We ask at which pressure the lattice parameter a of MoTe2 (P6_3/mmc) reaches 3.4808 Å, within 0.0010 Å. LDA calculations in SIESTA answer this. Calculations are available only at 0, 0.5, 1 and 1.5 GPa.

The search begins at 0 GPa, with a result of 3.5011 Å. So far the value is too high. The next setting is 0.5 GPa, chosen because pressure usually shortens the lattice parameters. It gives 3.4939 Å. A linear estimate from the last two runs gives about 1.41 GPa. We run at 1.5 GPa, the closest setting, and obtain 3.4804 Å. The target is reached within the tolerance. In total, three runs were made.